Using Tersoff in LAMMPS, we look for the biaxial strain in the (10-10) plane that brings the mean nearest-neighbour distance of SiGe (P3m1) to 2.372 Å, with a tolerance of 0.002 Å. The available settings are limited to -1, 0, +1 and +2 %.

We start at 0 % and get 2.385 Å. Our current value is too high, and stretching a crystal usually moves its atoms apart. The search therefore moves to -1 %, which gives 2.372 Å. That is within the tolerance, so the search ends here.